Which share of Al replaced by Pb gives LaAlO3 (R-3c) a lattice parameter a of 5.500 Å, within 0.008 Å? We find out by calculation with r2SCAN in the unnamed code. Only the settings 0, 7.14, 12.5 and 25 % are open to us.

The first run, at 0 %, gives 5.368 Å.

The first run used an extreme setting. Its value is too low. Only settings on one side remain. The next run uses 7.14 %. It gives 5.446 Å.

By a linear estimate, the target lies at about 12.1 %. The nearest setting available is 12.5 %, which yields 5.499 Å.

This falls within the tolerance. No further runs are needed.